## Finding the biaxial strain in the (001) plane at which Zn2Hg2Te3Se (Pm) reaches a set volume per atom

Question: which biaxial strain in the (001) plane gives Zn2Hg2Te3Se (Pm) a volume per atom of 28.96 Å³, within 0.08 Å³? It is answered by runs with PET-OMAD-S in UPET. Runs can be done only at -2, -1, 0, +1 and +2 %.

To begin, 0 % is tried, giving 29.66 Å³. Next step: -1 %, chosen because the value is too high and stretching a crystal usually gives it more volume. This run gives 29.28 Å³. Next comes -2 %, the available setting nearest to -1.8 %, where a straight line through the last two runs reaches the target. It gives 28.91 Å³. Since this lies within the tolerance of the target value, no further runs are needed.